The aim was to find the biaxial strain in the (001) plane at which the maximum zone-centre phonon frequency without LO shift of SiO2 (C2/c) reached 1315.7 cm⁻¹, within 4.0 cm⁻¹. Calculations with non-SCC DFTB in DFTB+ were used to answer this. Calculations could be carried out only at -4.5, -3, -1.5 and 0 %.

At 0 %, the first run gave 1253.7 cm⁻¹. A value that was too low came from the first run, which had used the setting at the end of the range. The search therefore continued with -1.5 % on the only side left, and this run gave 1284.9 cm⁻¹.

The last two runs, joined by a straight line, pointed to about -3.0 %. At -3 %, the closest available setting, the result was 1313.8 cm⁻¹. With the result within the tolerance around the target of 1315.7 cm⁻¹, the search was complete after three runs.